### Finding the biaxial strain in the (11-20) plane at which ZnCd7S8 (P3m1) reaches a target mean nearest-neighbour distance

In this exercise, we look for the biaxial strain in the (11-20) plane at which ZnCd7S8 (P3m1) has a mean nearest-neighbour distance of 2.4846 Å, to within 0.0009 Å. The calculations use PBEsol in GPAW 26.7.0. The available runs cover -0.8, 0, +0.8 and +1.6 %, and no other settings.

Starting at 0 %, we obtain 2.4797 Å. We move to +1.6 %, since the value so far is too low and stretching a crystal usually moves its atoms apart. This run gives 2.4903 Å.

Drawing a straight line through the last two results, we expect the target at about +0.74 %. We run at the closest available setting, +0.8 %, and get 2.4848 Å. That is close enough to the target of 2.4846 Å, and we stop after three runs.